**Finding the pressure at which TlBr (zinc blende) reaches a target shortest interatomic distance**

We look for the pressure that brings the shortest interatomic distance of TlBr (zinc blende) to 2.774 Å (tolerance 0.050 Å), using PBEsol in the unnamed code. Runs are possible only at -2, -1, 0, 3, 7, 15, 30, 50, 75 and 100 GPa.

We start at 0 GPa and get 3.166 Å. Because pressure usually brings the atoms closer together, a value that is too high calls for a step toward 30 GPa. That run yields 2.608 Å. By a straight line through the two latest runs, the target falls at about 21.1 GPa. The closest setting, 15 GPa, yields 2.753 Å. That is within the tolerance. The search ends after three runs.